We look for a crystal with a band gap of 2.5 eV, allowing 0.2 eV, among 12 crystals of space group I-4. One candidate at a time is calculated with r2SCAN+rVV10 in VASP.

The table below lists the mean nearest-neighbour distance of each candidate, taken from earlier calculations.

```
candidate    mean nearest-neighbour distance (Å)
CuAgHgSiSe4                                2.399
BPO4                                       1.474
AlPO4                                      1.560
Mg2SiGeAs4                                 2.427
AlPS4                                      2.084
AlPSe4                                     2.250
AlGaAu2S4                                  2.322
BAsO4                                      1.507
Na2AlGaS4                                  2.380
ZnCuAgSiSe4                                2.373
Ga2HgTe4                                   2.661
Ga2HgSe4                                   2.453
```

Earlier data on crystals of space group I-4 show a tendency that helps here. Those with a larger mean nearest-neighbour distance mostly have a smaller band gap, and the next candidate is chosen accordingly.

We begin with AlPSe4. Its band gap comes out as 1.5 eV.

That is too low, so the next candidate has a smaller mean nearest-neighbour distance: AlPS4, with 2.084 Å. It gives 2.6 eV.

That is within the tolerance of the target, and this crystal is the one we wanted.